For KBiO2 (R-3m), the question was at which pressure its band gap would equal 0.90 eV, to within 0.01 eV. Runs with PBEsol+D3 in GPAW were made to answer it. The crystal structures had been relaxed with PBE before these calculations were made. Runs could be performed only at 0, 5, 10 and 15 GPa.

The search began at 0 GPa, which gave 0.82 eV. At the outermost setting the value was too low. This left the settings on one side only, and of these 10 GPa was taken next. It gave 0.88 eV.

Drawing a straight line through the last two results placed the target near 13.3 GPa. The closest setting available was 15 GPa, and it gave 0.90 eV. This met the target within the tolerance, which concluded the search.